**Target Fermi velocity of MgNiBi (half-Heusler) and the pressure that yields it**

This section determines the pressure that gives MgNiBi (half-Heusler) a Fermi velocity of 6.912 ×10⁵ m/s, within 0.010 ×10⁵ m/s, from PBEsol calculations in GPAW. The available settings are limited to 0, 1, 2 and 3 GPa.

At 0 GPa, the first calculation yields 6.818 ×10⁵ m/s. The result at the extreme setting lies below the target, which leaves settings on a single side. Of these, 2 GPa is the next to run, and it returns 7.003 ×10⁵ m/s. A straight line through the last two runs reaches the target at about 1.0 GPa. The nearest available setting is 1 GPa, which gives 6.912 ×10⁵ m/s. The search therefore ends after three runs, since the result falls within the tolerance.